## Finding the pressure that gives LaScAl2O6 (P4/mmm) a set mean nearest-neighbour distance

Using PBE in GPAW, we searched for the pressure giving a mean nearest-neighbour distance of 1.9910 Å for LaScAl2O6 (P4/mmm), to within 0.0030 Å. The search was limited to the settings for which runs were possible, namely 0, 5, 10 and 20 GPa.

At 20 GPa, the first result was 1.9502 Å. 5 GPa came next and gave 1.9894 Å. It was chosen because the value had been too low and pressure usually brings the atoms closer together. The value was within the tolerance, which ended the search.